Screening of crystals that contain indium for a target band gap

This section describes a search among 10 crystals that contain indium for a band gap of 3.4 eV (tolerance 0.1 eV). Candidates were calculated sequentially with PBE in VASP. The structures employed here were taken from earlier relaxations performed with LDA. For all candidates, the mean atomic mass is available beforehand, as listed below.

| candidate | mean atomic mass (u) |
|---|---|
| InAlSb2 (P-4m2) | 96 |
| InAsO4 (Cmcm) | 42 |
| GaInSb2 (Pmn2_1) | 107 |
| GaInSb2 (R3m) | 107 |
| InAlSb2 (F-43m) | 96 |
| InAlSb2 (R3m) | 96 |
| Al2InSb3 (P3m1) | 89 |
| Al2GaInO6 (R3) | 33 |
| YInN2 (R-3m) | 58 |
| InMo3Se3 (P6_3/m) | 91 |

Earlier results for crystals that contain indium show that those with a higher mean atomic mass mostly have a smaller band gap, and this trend was used to guide the choice of candidates.

Starting with GaInSb2 (R3m), the calculated band gap is 0.0 eV.

As the result falls short of the target, we turned to Al2GaInO6, whose mean atomic mass is lower (33 u). The calculated value is 3.4 eV.

The target of 3.4 eV is met by Al2GaInO6, at 3.4 eV, after two runs in total.